## Finding the biaxial strain in the (001) plane that gives W4Mo3 (Fmm2) a chosen density

For W4Mo3 (Fmm2), we look for the biaxial strain in the (001) plane at which the density comes to 15.67 g/cm³, within 0.01 g/cm³. Each run is a calculation with PBEsol in VASP 6.6.1. Calculations are available only at the following settings: -1.5, -1, -0.5 and 0 %.

At 0 %, the first calculation gives 15.59 g/cm³.

The value so far is too low. Since stretching a crystal usually lowers its density, the next setting should lie on the side this indicates, so we try −0.5 %. It gives 15.68 g/cm³. The result lies within the tolerance, so no further runs are needed.